### Selection of a crystal with a prescribed density from crystals that contain nitrogen

Calculations with PBEsol in GPAW 26.7.0 are used to find, among 12 crystals that contain nitrogen, one whose density equals 5.05 g/cm³ within 0.20 g/cm³. One candidate is calculated at a time. The mean atomic mass, known for all candidates, is given in the table below.

| candidate | mean atomic mass (u) |
|---|---|
| V2W3N5 (P-6m2) | 72.3 |
| H4BrN (P-43m) | 16.3 |
| TiMoN2 (Pnnm) | 43.0 |
| AlN (wurtzite) | 20.5 |
| HfSi3GeSnN8 (Pm) | 40.4 |
| MgSiN2 (P3m1) | 20.1 |
| CaGeN2 (I-42d) | 35.2 |
| HfMoN2F2 (P-4m2) | 56.7 |
| InBSbN (Pmm2) | 65.3 |
| CdHg2C3N6 (C2/m) | 52.8 |
| Al4PN3 (P-43m) | 22.6 |
| HgCN2 (R-3m) | 60.2 |

In earlier results for crystals that contain nitrogen, the density was mostly higher when the mean atomic mass was higher. This tendency is used to select among the candidates.

1. Calculated first, HfMoN2F2 has a density of 8.75 g/cm³.
2. The value is above the target. Next comes a crystal with a lower mean atomic mass: CaGeN2, at 35.2 u. Its result is 4.45 g/cm³.
3. A linear estimate from the last two results places the target near a mean atomic mass of 38.2 u. The closest remaining candidate is HfSi3GeSnN8, at 40.4 u, which yields 5.36 g/cm³.

The search ended without a match. Taken together, the results so far and the search rule place the wanted crystal at a mean atomic mass between 35.2 u and 40.4 u, but none of the untried candidates falls in that range. The closest result was that of HfSi3GeSnN8, at 5.36 g/cm³.